## Which of the crystals that contain oxygen has the wanted longitudinal speed of sound

Which of 9 crystals that contain oxygen has a longitudinal speed of sound of 5.950 km/s, within 0.100 km/s? We calculate the longitudinal speed of sound one candidate at a time with PBEsol in the unnamed code.

The table below lists the known mean atomic mass of each candidate.

| candidate | mean atomic mass (u) |
|---|---|
| Ba2SrO3 (Cmcm) | 68.4 |
| Ba2CaTi3O9 (Cmmm) | 40.2 |
| WSn3O8 (Immm) | 55.7 |
| Ba8Sb4H2O (I4/mmm) | 106.9 |
| Zn2AlInO5 (P6_3/mmc) | 39.2 |
| Sc3CuO (Pm-3m) | 42.9 |
| Mg5Zn2O7 (C2/m) | 26.0 |
| BaBiAsO6 (P312) | 57.5 |
| YSc3O6 (Pmn2_1) | 32.0 |

We let earlier results guide the choice: for crystals that contain oxygen, the longitudinal speed of sound is mostly lower where the mean atomic mass is higher. The first candidate is Ba2SrO3, and its longitudinal speed of sound comes out as 4.516 km/s. The value lies below the target, so the next candidate has a lower mean atomic mass: Ba2CaTi3O9 at 40.2 u, giving 7.647 km/s. A straight line through the last two results places the target at a mean atomic mass of about 55.5 u. Among the remaining candidates, WSn3O8 comes nearest, with 55.7 u, and gives 5.989 km/s. With this the target 5.950 km/s is reached, and this crystal is our answer. The search uses three runs.